Among 14 crystals of space group P-4m2 that contain carbon, I searched for one with a bulk modulus of 90.41 GPa, within 6.00 GPa. The calculations used PET-OMat-S in UPET, one candidate per run.

Each candidate's formation energy is known from earlier calculations, as follows:

| candidate | formation energy (eV/atom) |
|---|---|
| Sc2Fe3Ru3C2 | -0.2280 |
| MoSiC2 | 0.3603 |
| Ti3V3Tl2C2 | -0.2540 |
| Si4GeC3 | 0.0634 |
| Sc2Co3Ru3C2 | -0.2909 |
| Ge3C | 0.5108 |
| GeSnPbC | 0.7674 |
| GePb2C | 0.9609 |
| Fe3Co3Pb2C2 | 0.2586 |
| Si2GeC | 0.2850 |
| Mn3In2Re3C2 | 0.1757 |
| NbSiC2 | 0.2040 |
| In2Co3Ni3C2 | -0.0253 |
| TaSiC2 | 0.1503 |

Among crystals of space group P-4m2 that contain carbon, a higher formation energy mostly goes with a lower bulk modulus. That is what earlier results show. It guided my choice here. In2Co3Ni3C2 came first. Its bulk modulus is 197.28 GPa. That is too high. So the next candidate has a higher formation energy: GeSnPbC, at 0.7674 eV/atom. It gives 58.49 GPa. Joining the last two results with a straight line, the target falls at a formation energy of about 0.5851 eV/atom. Of the remaining crystals, Ge3C is closest, at 0.5108 eV/atom. It gives 91.62 GPa. That settles it, after three runs in total.